This search looks for the biaxial strain in the (0001) plane that brings the density of Al2Cu (CdI2 type) to 4.286 g/cm³. A deviation of up to 0.008 g/cm³ is accepted. All runs use CHGNet 0.3.0 in the chgnet package. The set of possible settings was limited to -1.2, 0, +1.2 and +2.4 %.

The starting point is 0 %. It gives 4.407 g/cm³. The value obtained so far is too high. Since stretching a crystal usually lowers its density, the search moves to +1.2 %. This run gives 4.348 g/cm³. Fitting a straight line to the last two runs points to about +2.5 %. We take +2.4 % as the nearest option. The result is 4.282 g/cm³. The tolerance is met, and the search stops after three runs.